For 11 crystals of space group P-3 I look for a formation energy of -1.18 eV/atom, allowing 0.10 eV/atom. The formation energy is calculated in VASP 6.6.1 with PBE, one candidate after another.

From earlier calculations, the candidates have the volumes per atom shown here.

| candidate | volume per atom (Å³) |
|---|---|
| Tl2SnAs2S6 | 27.0 |
| Ho2Co6Rh6P7 | 13.5 |
| Ca2Co12As7 | 13.5 |
| Nd2Mn12P7 | 13.2 |
| HfTl2As2S6 | 26.7 |
| SrLi2MgP2O8 | 11.0 |
| BaLi2MgP2O8 | 11.5 |
| TiTa2Ni3 | 14.1 |
| TiTa2Co3 | 13.9 |
| CaLi2MgP2O8 | 10.7 |
| BaNa2MgN2O8 | 11.8 |

In earlier results for crystals of space group P-3, crystals with a larger volume per atom mostly had a higher formation energy. I rely on this when picking the next candidate. I start with SrLi2MgP2O8 and obtain -2.65 eV/atom. The value falls short of the target. Next comes TiTa2Ni3, with a larger volume per atom of 14.1 Å³, and it gives -0.23 eV/atom. The linear estimate through the last two points is a volume per atom of 12.9 Å³. The nearest candidate still open is Nd2Mn12P7, with 13.2 Å³. The result is -0.61 eV/atom. Too high. I therefore pick BaLi2MgP2O8, whose volume per atom is smaller at 11.5 Å³, and obtain -2.64 eV/atom. Since the result lies below the target, I choose a candidate with a larger volume per atom. It is BaNa2MgN2O8 (11.8 Å³), and the result is -1.24 eV/atom. With this result the crystal matches the target, and I stop.